# Which of the crystals that contain sulfur has the wanted minimum direct gap

The candidates are 15 crystals that contain sulfur. The goal is a minimum direct gap of 1.05 eV, within 0.08 eV. We calculate the minimum direct gap of one candidate after another, with LDA in SIESTA. The table below gives the known mean atomic mass of each candidate.

| candidate | mean atomic mass (u) |
|---|---|
| W3MoS8 (Imm2) | 75.3 |
| CdS (NiAs type) | 72.2 |
| Al2S3 (P-3m1) | 30.0 |
| AlInS3 (R32) | 47.6 |
| Mo2Se3S (P-6m2) | 76.8 |
| MgPbS2 (P3m1) | 73.9 |
| W2Te2SeS (P3m1) | 122.3 |
| Mg5PbSe3S3 (Cm) | 55.2 |
| Mg2TeS (I-42d) | 52.1 |
| ZnPbS2 (Pmmn) | 84.2 |
| CdPb3S4 (R-3m) | 107.8 |
| NaBiS2 (R-3m) | 74.0 |
| Cu2WS4 (I-42m) | 62.7 |
| Hg2SnPb2S5 (R3m) | 109.5 |
| WS2 (R3m) | 82.7 |

Earlier results for crystals that contain sulfur show that a higher mean atomic mass mostly goes with a smaller minimum direct gap. We use this to choose.

1. The calculation for W3MoS8 comes first. It gives a minimum direct gap of 1.52 eV.
2. Above the target. The next candidate, ZnPbS2, has a higher mean atomic mass of 84.2 u. It gives 1.09 eV.

The result meets 1.05 eV. This is the crystal we sought, found after two runs.